At which biaxial strain in the (001) plane does the volume per atom of MgAg (CsCl type) attain 17.810 Å³, within a tolerance of 0.020 Å³? This question is addressed by PET-OMAD-S calculations in UPET. The set of settings at which runs were possible comprises -1.5, 0, +1.5 and +3 % and no others.

We begin at +3 %, which gives 18.002 Å³.

The current value is too high. As stretching a crystal usually gives it more volume, the appropriate next setting is 0 %, for which the calculation returned 17.651 Å³.

A straight line through the last two runs reaches the target at approximately +1.4 %. The nearest available setting, +1.5 %, gives 17.804 Å³.

The value thus meets the target of 17.810 Å³ within the stated tolerance, and the search ends here after three runs.